Among 14 lead-doped crystals, one with a substitution energy of 7.79 eV, within 0.20 eV, is sought. The substitution energy is calculated for one candidate at a time at the PET-OMat-S+D3(BJ) level with UPET 0.3.1. The following table lists the candidates together with their distance to the site's neighbours, taken from earlier calculations.

```
candidate  crystal structure                             defect  mean distance to neighbours (Å)
CuInS2                 I-42d         Pb-doped, cell of 32 atoms                            2.780
Bi4Sb2Te9                  –  Pb-doped, sheet, cell of 30 atoms                            3.207
Sr2GeS4               P2_1/m         Pb-doped, cell of 28 atoms                            3.007
InSe                   P-6m2         Pb-doped, cell of 32 atoms                            2.834
AlInP2                    Cm         Pb-doped, cell of 32 atoms                            2.615
GaIn3Se4                P3m1         Pb-doped, cell of 32 atoms                            2.839
Y2MgS4                spinel         Pb-doped, cell of 28 atoms                            2.834
BiSbTe2Se                 Cm         Pb-doped, cell of 30 atoms                            3.139
NaSrIn3P4              P-43m         Pb-doped, cell of 36 atoms                            2.663
BiSbS2I2              Pmc2_1         Pb-doped, cell of 24 atoms                            2.845
CaAl2O4               P2_1/m         Pb-doped, cell of 28 atoms                            2.265
Ga4TeSe2S               P3m1         Pb-doped, cell of 32 atoms                            2.733
Sb4Te3S3                   –  Pb-doped, sheet, cell of 20 atoms                            3.057
SbBr3                    R-3         Pb-doped, cell of 32 atoms                            3.011
```

Among lead-doped crystals, a lower substitution energy has mostly been found together with a larger distance to the site's neighbours in earlier work. The selection is guided accordingly.

A value of −0.37 eV is obtained for Pb-doped Sb4Te3S3, the first candidate.

Since this result is too low, a crystal with a smaller distance to the site's neighbours is selected next: Pb-doped CaAl2O4, with 2.265 Å, which gives 7.82 eV.

This result is within the tolerance, so this crystal was identified as the one sought.